To find the biaxial strain in the (001) plane at which ReMoO6 (P4/mmm) attains a volume per atom of 14.06 Å³, within 0.03 Å³, we performed a series of PBEsol calculations with VASP 6.6.1. Since runs are possible only at 0, +0.8, +1.6 and +2.4 %, the answer is restricted to these values.

An initial calculation at 0 % yields 13.48 Å³. It is known that stretching a crystal usually gives it more volume. As the current result was too low, this pointed to +1.6 % as the next setting, and the run there gave 13.88 Å³. A straight line through the last two results reaches the target at about +2.32 %. The nearest available setting is +2.4 %, which gives 14.08 Å³. The result is thus within the tolerance, and the search concluded after three runs in total.